Among 12 crystals that contain copper, I looked for one with a shear modulus of 53 GPa, give or take 3 GPa. Each candidate was calculated separately with SevenNet-l3i5 in SevenNet.

Here is the volume per atom for each candidate, taken from earlier calculations:

| candidate | structure | volume per atom (Å³) |
|---|---|---|
| MnCu7As4 | Amm2 | 14.539 |
| SrCaCu2O4 | P4/mmm | 12.785 |
| LaGdCuO4 | Cmcm | 13.864 |
| Al2Co2Cu | I4/mmm | 12.388 |
| CoCu3 | Pmmm | 11.597 |
| CuAgSn3 | P3m1 | 23.447 |
| GaCuSO | P3m1 | 15.251 |
| CuIr | R-3m | 13.622 |
| FeCu3S4 | P-43m | 19.203 |
| Cu4AgPt | Pm | 13.527 |
| Cu2BrCl | P3m1 | 21.386 |
| CuRu3 | P4/mmm | 13.559 |

Earlier results for crystals that contain copper show that a larger volume per atom mostly goes with a lower shear modulus, so that's a useful guide for picking the next candidate.

1. GaCuSO comes first, at 18 GPa.
2. The value falls short, so the search moves to a smaller volume per atom. CoCu3, with 11.597 Å³, comes out at 57 GPa.
3. The linear estimate from the last two results is a volume per atom of about 11.972 Å³. Al2Co2Cu comes closest among those left, with 12.388 Å³, and gives 52 GPa.

This crystal fits 53 GPa, which means the search is over after three runs.